Screening crystals that contain indium for a given minimum direct gap

Which of 11 crystals that contain indium has a minimum direct gap of 2.362 eV, within 0.070 eV? We calculate the minimum direct gap one candidate at a time with SCAN in VASP 6.6.1. Structures used here come from earlier relaxations with PBEsol. The following table gives the known mean atomic mass for all candidates.

```
candidate    structure  mean atomic mass (u)
Ga5InN6           P3m1                  45.6
AlGaIn2S6        P-6m2                  51.9
Al2GaInN4        P-42m                  36.8
Mg2Al3InO8          Cm                  26.6
YScInN3             Cm                  48.5
CaInTlN2            Cm                  77.5
InCuO2            R-3m                  52.6
AlGa2In2As5         Cm                  77.1
Al3GaIn3P7         R3m                  50.9
Sc3In2N5          R-3m                  43.5
AlInAsP           P3m1                  61.9
```

Candidates are chosen using a trend seen in earlier results for crystals that contain indium. Those with a higher mean atomic mass mostly show a smaller minimum direct gap.

The first result, for Mg2Al3InO8, is 3.756 eV. Too high. The next choice is YScInN3, whose mean atomic mass of 48.5 u is higher, and its result is 1.464 eV. Linear estimate from the last two results: a mean atomic mass of about 39.9 u. The nearest remaining candidate, Al2GaInN4 at 36.8 u, gives 2.338 eV. With this, the crystal that was looked for is found.